Using MACE-MPA-0 in MACE, I looked for the strain along [1-100] under uniaxial stress at which the density of MoN (NiAs type) equals 9.109 g/cm³ to within 0.008 g/cm³. I could only run the calculations at -2, -1, 0, +1 and +2 %, so the answer has to come from those settings.

At +1 %, the result is 9.147 g/cm³. So far the value was too high. It is well established that stretching a crystal usually lowers its density, so the next setting to try was +2 %, and it gave 9.104 g/cm³. This falls within the tolerance, and I stopped there. By interpolation between the runs, 9.109 g/cm³ itself lies at about +1.88 %.